### Finding the shear strain between [1-100] and [11-20] that gives GaSb (wurtzite) a chosen mean nearest-neighbour distance

Calculations with PBEsol in the unnamed plane-wave code are used to find the shear strain between [1-100] and [11-20] at which GaSb (wurtzite) has a mean nearest-neighbour distance of 2.632 Å. A deviation of up to 0.001 Å is accepted. A run can be set up at 0, +1.12, +2.25 and +3.38 %, but not at any other setting.

The search starts at 0 %. The result is 2.642 Å. An end setting was tried first, and the value it gave lies above the target. The remaining candidates are therefore all on one side. +1.12 % is next and yields 2.639 Å.

Drawing a straight line through the last two results puts the target near +3.7 %. The next run is at +3.38 %, the nearest setting available, and gives 2.632 Å. This is within the tolerance. The search is complete.